How the biaxial strain in the (0001) plane was adjusted to set the strain normal to the plane of MgCdSn2O6 (R3)

In this example we wanted to know at which biaxial strain in the (0001) plane the strain normal to the plane of MgCdSn2O6 (R3) reached 1.11 %, within 0.10 %. We answered this with SevenNet-0+D3(BJ) calculations in SevenNet. We could only run calculations at -1, -0.5, +0.5 and +1 %, so we limited the search to these settings.

We began with a run at +1 %, which gave -1.02 %. We were too low at this stage. Since a crystal that is stretched in a plane usually gets thinner across it, we moved to +0.5 %, on the side that should correct this. That run gave -0.51 %. A straight line through the last two runs reached the target at about -1.09 %. The nearest setting available was -1 %, which gave 1.06 %. This met the target of 1.11 % within the tolerance, so we stopped.